### Selecting among cadmium-doped crystals that contain phosphorus by maximum gap near the Fermi level

This section identifies which of 8 cadmium-doped crystals that contain phosphorus reaches a maximum gap near the Fermi level of 1.483 eV to within 0.040 eV. Each candidate is calculated in turn with PBE in GPAW 26.7.0.

The following table lists the distance to the site's neighbours of the candidates, taken from earlier calculations.

<table>
<tr><th>candidate</th><th>crystal structure</th><th>defect</th><th>mean distance to neighbours (Å)</th></tr>
<tr><td>Al2In3As3P2</td><td>R3m</td><td>Cd-doped, cell of 30 atoms</td><td>2.57</td></tr>
<tr><td>Al3As2P</td><td>Imm2</td><td>Cd-doped, cell of 30 atoms</td><td>2.60</td></tr>
<tr><td>AlP</td><td>zinc blende</td><td>Cd-doped, cell of 54 atoms</td><td>2.53</td></tr>
<tr><td>Al7As6P</td><td>Imm2</td><td>Cd-doped, cell of 28 atoms</td><td>2.59</td></tr>
<tr><td>GaInP2</td><td>P3m1</td><td>Cd-doped, cell of 36 atoms</td><td>2.57</td></tr>
<tr><td>Al2SbP</td><td>P-4m2</td><td>Cd-doped, cell of 32 atoms</td><td>2.68</td></tr>
<tr><td>AlIn5P6</td><td>Pm</td><td>Cd-doped, cell of 24 atoms</td><td>2.55</td></tr>
<tr><td>BPO4</td><td>I-4</td><td>Cd-doped, cell of 30 atoms</td><td>2.12</td></tr>
</table>

Earlier results for cadmium-doped crystals that contain phosphorus show that those with a larger distance to the site's neighbours mostly have a smaller maximum gap near the Fermi level. This guides the choice of candidates. Cd-doped Al2SbP is calculated first and gives a maximum gap near the Fermi level of 0.388 eV. Being below the target, the result calls for a smaller distance to the site's neighbours. The next candidate, Cd-doped AlIn5P6 at 2.55 Å, gives 0.724 eV. To raise the result, we select Cd-doped AlP, with a smaller distance to the site's neighbours of 2.53 Å. Its value is 1.476 eV. The search is thus complete after three runs, with this crystal as the result.